Finding the right number of layers for the electron affinity of GaSe (P6_3/mmc)

You wanted to know what number of layers brings the electron affinity of GaSe (P6_3/mmc) to 3.98 eV, give or take 0.02 eV. I ran PBEsol+D3 calculations in SIESTA 5.4.2 to find out. The crystal structures themselves come from an earlier relaxation with PBE+D3(BJ). The calculations can only be run at 1, 2, 3 and 4 layers.

Starting at 2 layers, I obtained 3.84 eV. Too low, then, though from one point there's no telling which way to go. I therefore did a second run at 3 layers, which came out at 3.93 eV. That step went the right way but not far enough, so I went further, to 4 layers, which gave 3.98 eV. That falls within the tolerance, so no further runs were needed.